I searched 10 crystals of space group Amm2 that contain sulfur for a lattice parameter b of 8.11 Å, with a tolerance of 0.02 Å, calculating one candidate at a time with Stillinger-Weber in LAMMPS 22 Jul 2025. The mean atomic mass is already known for every candidate, as listed below.

| candidate | mean atomic mass (u) |
|---|---|
| ZnHg3S4 | 99.4 |
| Zn3CdSeS3 | 60.5 |
| CdHg3TeSeS2 | 123.1 |
| CdHg3SeS3 | 111.2 |
| ZnCd3Se3S | 83.9 |
| Cd4SeS3 | 78.1 |
| Zn2CdHg5Se4S4 | 105.6 |
| Zn4TeS3 | 60.7 |
| ZnCd3S4 | 66.4 |
| ZnCd3Te3S | 102.2 |

I chose the next candidate using a trend from earlier results: for crystals of space group Amm2 that contain sulfur, a higher mean atomic mass mostly means a larger lattice parameter b.

1. I began with Zn2CdHg5Se4S4. Its lattice parameter b comes out at 8.23 Å.
2. This is too high, so a crystal with a lower mean atomic mass is next: ZnHg3S4, with 99.4 u. It gives 8.12 Å.

So this is the crystal I was looking for.